The aim here is to find the biaxial strain in the (0001) plane at which the density of Zn4TeSe2S (P3m1) reaches 4.908 g/cm³, to within 0.009 g/cm³. This was done with calculations using PET-OMat-S in UPET. The calculations were limited to the settings 0, +0.8, +1.6 and +2.4 %. Any answer therefore refers to one of these values rather than to a point in between.

A first run was made at +1.6 %, and the result is 4.850 g/cm³.

It is known that stretching a crystal usually lowers its density. As the result up to this point was too low, this pointed towards 0 %, which gave 4.966 g/cm³.

A linear estimate based on the last two runs gives about +0.80 %. The nearest available setting is +0.8 %, and there the result is 4.907 g/cm³.

With 4.907 g/cm³ at +0.8 %, the target is met, and three runs were needed altogether.